## Finding the biaxial strain in the (110) plane that gives MgIn (P4/mmm) the wanted mean nearest-neighbour distance

So here's the problem: for MgIn (P4/mmm), what biaxial strain in the (110) plane gives a mean nearest-neighbour distance of 3.1543 Å, to within 0.0020 Å? We'll work it out with revTPSS calculations in VASP. The set of possible runs is limited to -2, -1, 0, +1 and +2 %.

Our first setting is 0 %, and it gives 3.1478 Å. The value so far is too low. We know that stretching a crystal usually moves its atoms apart, so the next setting should lie on the side that corrects this. That points to +1 %, which gives 3.1535 Å. This result is within the tolerance, which ends the search.